Which of these 17 crystals with the wurtzite structure has a lattice parameter a of 3.29 Å, within 0.05 Å? I answered this with LAK calculations in VASP 6.6.1, one candidate after another. Below are the candidates with their known mean atomic mass.

| candidate | mean atomic mass (u) |
|---|---|
| AlN | 20 |
| MgSe | 52 |
| CdSe | 96 |
| AlP | 29 |
| GaN | 42 |
| ZnSe | 72 |
| GaSb | 96 |
| GeSn | 96 |
| InSb | 118 |
| CdO | 64 |
| ZnO | 41 |
| BN | 12 |
| BP | 21 |
| InC | 63 |
| BAs | 43 |
| SiC | 20 |
| SiSn | 73 |

The choice is guided by earlier results for crystals with the wurtzite structure, where a higher mean atomic mass has mostly come with a larger lattice parameter a.

I start with GaSb, which gives 4.41 Å. To bring the value down I go to a lower mean atomic mass: ZnO at 41 u gives 3.29 Å. This crystal meets the target within the tolerance, and I stopped after two runs.